# Setting the minimum direct gap of HgS (P3_221) by varying the biaxial strain in the (10-10) plane

Which biaxial strain in the (10-10) plane gives HgS (P3_221) a minimum direct gap of 1.923 eV, within 0.005 eV? We address this with HSE06@PBE calculations in GPAW 26.7.0. Structural relaxation preceded these calculations and used PBE+D3(BJ). Calculations are available only at -2.25, -1.5, -0.75 and 0 %.

We start at -2.25 %. This gives 1.887 eV. At the edge of the available range, the first setting gives a value below the target. The search is thus restricted to one side. Setting -0.75 % is tried next and yields 1.952 eV.

Fitting a straight line to the last two points gives roughly -1.42 %. The nearest setting we can use is -1.5 %. It returns 1.921 eV. The search is complete after three runs, as this result lies within the tolerance.